Question: which of 12 crystals of four elements has a formation energy of -2.904 eV/atom, within 0.100 eV/atom? The formation energy is calculated for one candidate at a time, with PBEsol in the unnamed code. From previous calculations, the volume per atom of each candidate is listed below.

| candidate | volume per atom (Å³) |
|---|---|
| Nb2Co2CuAg (Pmna) | 13.83 |
| ZrTi2VSi8 (Amm2) | 14.23 |
| ScAl2InO6 (P-3m1) | 10.61 |
| MgZr2IN3 (P4/mmm) | 15.17 |
| Mg4TiSiO8 (F-43m) | 9.99 |
| ZrTiGe2O8 (Immm) | 10.53 |
| Ca2MgHg3O6 (C2/m) | 15.67 |
| Ga2BSbAs2 (P3m1) | 21.04 |
| Y3Sc2InN6 (P3m1) | 12.94 |
| TiWSiC3 (P3m1) | 11.95 |
| CdAg2SnSe4 (I-42m) | 27.19 |
| Al3Ga4InAs8 (Pm) | 23.37 |

Among crystals of four elements, a larger volume per atom mostly goes with a higher formation energy, according to earlier results. The choice follows this.

For ZrTiGe2O8, taken first, the formation energy is -2.467 eV/atom.

Since the value is too high, a crystal with a smaller volume per atom is chosen next. This is Mg4TiSiO8, with 9.99 Å³, and it gives -2.882 eV/atom.

It meets the target of -2.904 eV/atom. This is the crystal sought.